# Screening films with (010) faces for a target ionisation energy

This memo tracks a search over 10 films with (010) faces. Target ionisation energy: 4.965 eV, within 0.070 eV. Runs use revPBE+D3(BJ) in CP2K, one crystal at a time. Structures were not relaxed in these runs. They had been relaxed earlier with PBEsol.

Earlier calculations give the band gap of each candidate:

```
candidate        crystal structure                     film  band gap (eV)
CaMgSi(010)                   Pnma                    8.8 Å            0.3
GaAlP2(010)                 Pmc2_1                   20.0 Å            1.7
SiGeSn(010)                     Cm          6.2 Å, H-capped            1.5
AlGaBP3(010)                  Imm2                    3.6 Å            1.3
AlIn4Sb2P3(010)                 Cm                    6.4 Å            0.5
Ga3InAs2P2(010)                 Cm                    8.0 Å            1.2
MgZnO2(010)                 Pmc2_1                    5.6 Å            2.1
RbBSe3(010)                 P2_1/c                   18.4 Å            1.7
GeTe2O6(010)                P2_1/c                   13.8 Å            2.5
Ga2Se3(010)                      –  12 Å, Se at the surface            1.3
```

Earlier results for films with (010) faces show that a larger band gap mostly goes with a higher ionisation energy. This guides the choice. The first run is on MgZnO2(010). It gives 5.300 eV. Too high, so we look for a smaller band gap. GaAlP2(010) has 1.7 eV. It gives 5.387 eV. For GaAlP2(010) the result moved away from the target. The band gap is a rough guide only. We continue. A smaller band gap should bring the value down. So we try Ga2Se3(010), at 1.3 eV. The result is 5.267 eV. The last two results, on a straight line, point to a band gap of about 0.3 eV. CaMgSi(010) (0.3 eV) is nearest and gives 3.425 eV. A straight line through the last two results puts the target at a band gap of about 1.1 eV. Of those left, Ga3InAs2P2(010) comes nearest (1.2 eV). It gives 4.993 eV. That matches the target of 4.965 eV. This is the crystal sought.